Finding the biaxial strain in the (001) plane that gives NbMo (Cmmm) a chosen volume per atom

For NbMo (Cmmm), we need the biaxial strain in the (001) plane at which its volume per atom comes to 15.56 Å³ within 0.02 Å³. We find it with LDA runs in VASP 6.6.1. Runs can only be done at -3, -2, -1 and 0 %.

At 0 %, the first result is 15.99 Å³. The value so far is too high. Since stretching a crystal usually gives it more volume, the next run uses −2 %, which gives 15.68 Å³.

Next, a linear estimate: about −2.8 %. The nearest available setting is −3 %, and it gives 15.55 Å³. That is close enough to the target of 15.56 Å³, and the search stops here.